The task is to find, among 9 crystals that contain lanthanum, one whose isotopically pure lattice thermal conductivity at 300 K is 1.92 W/(m K), within 0.10 W/(m K). I calculate candidates one by one with PBEsol in VASP.

The transverse speed of sound of each candidate is known from earlier calculations and appears in the table below.

```
candidate           transverse speed of sound (km/s)
La2SeO2 (P-3m1)                                  2.8
LaYO3 (P3m1)                                     2.5
NaLi2LaBi2 (P-3m1)                               2.1
RbLaO2 (R-3m)                                    2.6
KLaO2 (R-3m)                                     2.8
NaLi2LaSb2 (P-3m1)                               2.6
CsLaSe2 (R-3m)                                   1.9
KLaS2 (R-3m)                                     2.6
LaCl3 (P6_3/m)                                   2.2
```

I let earlier results for crystals that contain lanthanum guide the choice. In those, the isotopically pure lattice thermal conductivity at 300 K is mostly higher where the transverse speed of sound is higher. First comes LaYO3. Its isotopically pure lattice thermal conductivity at 300 K is 4.95 W/(m K). Too high, so I move to a lower transverse speed of sound. NaLi2LaBi2 has 2.1 km/s and comes out at 3.24 W/(m K). Since the result lies above the target, I pick CsLaSe2, whose transverse speed of sound is lower at 1.9 km/s. It gives 1.94 W/(m K). This lies within the tolerance, so the search ends with this crystal after three runs.